Target: a Debye temperature of 270.5 K, within 7.0 K, for MgTe (wurtzite). Setting varied: share of Te replaced by S. Method: PET-OMAD-S in UPET 0.3.1. Only the settings 0, 25, 50, 75 and 100 % can be computed.

The search starts at 50 %, which gives 233.5 K. One run cannot show the direction for a value below the target. A run at 25 % is added and gives 197.8 K. A straight line through the two latest results meets the target near 76 %, so the next run uses 75 % and gives 271.6 K. This matches the target within the tolerance. The search ends here, after three runs.

The complete list of runs, in the sequence they were carried out, is given here.

\begin{tabular}{lr}
\hline
share replaced (\%) & elastic Debye temperature (K) \\
\hline
50 & 233.5 \\
25 & 197.8 \\
75 & 271.6 \\
\hline
\end{tabular}